## Finding a crystal with the wanted band gap among crystals that contain germanium

Using HSEsol in VASP, we go through 9 crystals that contain germanium one by one, looking for a band gap of 2.2 eV within 0.2 eV. We took structures that had already been relaxed with PBE.

Below is the mean atomic mass for all candidates, known before the search starts.

| candidate | structure | mean atomic mass (u) |
|---|---|---|
| Si2Ge3Sn7 | P3m1 | 92.09 |
| HfTiSiGeO8 | I-4m2 | 37.92 |
| HfGeSn2O8 | Cm | 51.38 |
| SiGe | R3m | 50.36 |
| HfSiGe2N4O2 | P1 | 43.99 |
| CoGe | P2_13 | 65.78 |
| BaSi3GeO9 | P-6c2 | 31.30 |
| GeSn2Te2Se | P3m1 | 107.37 |
| W2MoSi4Ge2 | C2 | 80.14 |

In earlier results for crystals that contain germanium, the ones whose mean atomic mass is higher mostly have a band gap that is smaller, so the mean atomic mass is a useful guide here. Our first calculation is for SiGe and gives 0.9 eV. That is too low, so a crystal with a lower mean atomic mass is next: BaSi3GeO9, whose mean atomic mass is 31.30 u. It gives 5.7 eV. Drawing a straight line through the last two points, the target should sit at a mean atomic mass near 45.20 u. The closest remaining candidate is HfSiGe2N4O2 at 43.99 u, which gives 4.2 eV. The search stops here without a match. Going by the results so far and the rule that guided the search, the crystal we are after should have a mean atomic mass between 43.99 u and 50.36 u, but none of the candidates not yet tried falls in that range. The closest result came from SiGe, at 0.9 eV. This took three runs in total.